Sought: a crystal among 10 crystals of two elements whose median optical transition energy is 7.995 eV, within 0.100 eV. The median optical transition energy is obtained with r2SCAN in VASP 6.6.1, for one candidate at a time.

The minimum direct gap of each candidate, known from earlier calculations, is listed in the following table.

| candidate | minimum direct gap (eV) |
|---|---|
| MoSi2 (P6_222) | 0.688 |
| MgSe (rock salt) | 3.445 |
| TiO2 (I4_1/amd) | 2.822 |
| WSi2 (P6_222) | 0.846 |
| ZnS (P6_3mc) | 2.757 |
| InTe (I4/mcm) | 0.247 |
| BeS (P4_2/mnm) | 4.391 |
| TiO2 (Pbca) | 2.680 |
| Al4C3 (R-3m) | 2.383 |
| Mg2Si (antifluorite) | 2.492 |

A trend known from earlier results for crystals of two elements was used: a larger minimum direct gap mostly goes with a higher median optical transition energy.

The calculation for the first candidate, InTe, yields 3.224 eV.

A crystal with a larger minimum direct gap is required, as the last value is too low. BeS, whose minimum direct gap is 4.391 eV, yields 7.941 eV.

The target of 7.995 eV is matched within the tolerance by this crystal, and the search was closed after two runs.